For Si4GeSnN8 (P1), the strain along [100] under uniaxial stress required to bring the volume per atom to 10.95 Å³, within 0.02 Å³, was established by a series of SevenNet-l3i5 calculations with SevenNet. Only the settings -2.4, -1.2, 0, +1.2 and +2.4 % could be sampled in the calculations.

The first calculation, performed at 0 %, yielded 11.02 Å³.

The value obtained so far was too high. Since stretching a crystal usually gives it more volume, the search moved to -1.2 %, which gave 10.95 Å³. Agreement within the tolerance was thereby reached after two runs, and the search was ended.